## Screening of crystals of four elements for a chosen shear modulus

The aim is a shear modulus of 150 GPa (within 6 GPa) among 13 crystals of four elements. PET-MAD-S 1.6 calculations in UPET 0.3.1 treat one candidate at a time.

For each candidate, the mean nearest-neighbour distance from earlier calculations is shown below.

<table>
<tr><th>candidate</th><th>mean nearest-neighbour distance (Å)</th></tr>
<tr><td>LuAl2GaS6 (R3)</td><td>2.41</td></tr>
<tr><td>ZrHf5Ga2N2 (Cm)</td><td>2.35</td></tr>
<tr><td>ZrWMoN3 (Cmc2_1)</td><td>2.18</td></tr>
<tr><td>Si2Ge3SnN8 (C2)</td><td>1.78</td></tr>
<tr><td>Ge4Sn4Te7Se (Cm)</td><td>2.84</td></tr>
<tr><td>Sc2TaNbN4 (P-6m2)</td><td>2.20</td></tr>
<tr><td>Mg2Cd2TeS3 (Pm)</td><td>2.51</td></tr>
<tr><td>Cs4Hg2Te3S (Pm)</td><td>3.02</td></tr>
<tr><td>Al3Ga3Sb5P (P3m1)</td><td>2.58</td></tr>
<tr><td>La4Mg3InAg8 (Pm-3m)</td><td>3.12</td></tr>
<tr><td>Lu2Sc2AsP3 (I4/mmm)</td><td>2.72</td></tr>
<tr><td>K2CaZnF6 (P4/mmm)</td><td>2.22</td></tr>
<tr><td>AlInSbP (Pm)</td><td>2.52</td></tr>
</table>

The choice of candidates relies on a trend from earlier results for crystals of four elements: a larger mean nearest-neighbour distance mostly goes with a lower shear modulus.

The calculation for La4Mg3InAg8 comes first and returns 3 GPa. Next is ZrWMoN3, whose mean nearest-neighbour distance of 2.18 Å is smaller. Its result is 149 GPa. The result matches the target of 150 GPa, so this crystal is the one sought.